A value of the biaxial strain in the (001) plane is looked for at which the minimum direct gap of TiSiN2O (Cc) lies within 0.010 eV of 3.654 eV. The calculations are done in the unnamed code with HSE06+D3(BJ). The structures were not relaxed in these calculations. They had already been relaxed with PBEsol. Runs are restricted to a fixed set of settings, namely -1.2, 0, +1.2 and +2.4 %.

At 0 %, the first run gives 3.812 eV.

Since the value is too high and the right direction is not yet known, a second run is made at +1.2 %. This gives 3.734 eV.

If a straight line is drawn through the last two results, the target is reached at about +2.4 %. The run is made at the nearest available setting, +2.4 %, and gives 3.657 eV.

The required accuracy has been reached, and the search is finished with three runs.